Choosing the biaxial strain in the (001) plane that gives HfSnO4 (Cmmm) a wanted volume per atom

The question is at which biaxial strain in the (001) plane the volume per atom of HfSnO4 (Cmmm) reaches 11.94 Å³, within 0.02 Å³. Calculations with PBEsol in VASP answer it. The only settings that can be computed are -2.25, -1.5, -0.75 and 0 %.

The search starts at −1.5 %. The result is 12.07 Å³. The current value is too high. From physics, stretching a crystal usually gives it more volume. The search therefore moves to −2.25 %. This run gives 11.95 Å³. The result falls inside the tolerance. The search is complete.